Which of 11 crystals that contain aluminium has a formation energy of −2.9423 eV/atom, within 0.0300 eV/atom? The formation energy is calculated with PBEsol in GPAW, one candidate at a time.

Values of the mean nearest-neighbour distance for all candidates were available from earlier calculations and are collected below.

| candidate | structure | mean nearest-neighbour distance (Å) |
|---|---|---|
| BaHfAl2O6 | R32 | 1.9959 |
| Zn2AlAgS4 | I-42m | 2.3089 |
| Li8AlGaIn4As2 | C2/m | 2.7140 |
| AlIn2SbN2 | P3m1 | 2.1418 |
| Al2GaSbAs2 | I-4m2 | 2.5078 |
| Al3CuIr | P3m1 | 2.4800 |
| AlGaCu2Te4 | Pc | 2.5674 |
| Al4NiPtRu2 | R-3m | 2.5172 |
| Zr3AlN | Pm-3m | 2.3909 |
| Al2FeCo3 | P-3m1 | 2.4263 |
| Al5Ni | Amm2 | 2.6424 |

For crystals that contain aluminium, earlier results indicate that the formation energy is mostly higher where the mean nearest-neighbour distance is larger. The choice of candidates follows this.

1. A first calculation for Al2FeCo3 gives −0.4215 eV/atom.
2. The result exceeds the target. The next candidate therefore has a smaller mean nearest-neighbour distance: BaHfAl2O6 (1.9959 Å), which gives −2.9266 eV/atom.

The crystal matches the target value −2.9423 eV/atom within the tolerance, which ends the search.